Finding the pressure that gives GaAl3N4 (P-43m) a chosen volume per atom

The task is to find the pressure at which GaAl3N4 (P-43m) has a volume per atom of 10.524 Å³. A result within 0.040 Å³ counts. We use PBEsol in Quantum ESPRESSO 7.5. The answer must come from the settings we can actually run. Those are 0, 4, 8, 12 and 16 GPa, and only those.

We start at 0 GPa. The result is 10.715 Å³.

So far the value is too high. Since pressure lowers the volume per atom, the search moves to 8 GPa. That run gives 10.322 Å³.

Draw a straight line through the last two runs. It reaches the target at about 3.9 GPa. The nearest available setting is 4 GPa. It gives 10.509 Å³.

This is close enough to the target of 10.524 Å³. We stop here.